Goal: a strain normal to the plane of 0.80 % for SiPb5C2 (P3m1), within 0.10 %, by varying the biaxial strain in the (0001) plane. All runs use PBEsol in the unnamed plane-wave code. Each run must use one of the following settings: -1.5, -0.75, +0.75 and +1.5 %.

The first run, at +0.75 %, gives −0.40 %. It is known that a crystal that is stretched in a plane usually gets thinner across it. As the value so far is too low, −1.5 % is chosen next and yields 1.52 %.

Drawing a straight line through the last two runs puts the target at about −0.66 %. The run at −0.75 %, nearest to it, gives 0.74 %. The tolerance is met, which completes the search after three runs.

The complete list of runs, in chronological order, is as follows.

| strain (%) | normal strain (%) |
|---|---|
| 0.75 | −0.40 |
| −1.5 | 1.52 |
| −0.75 | 0.74 |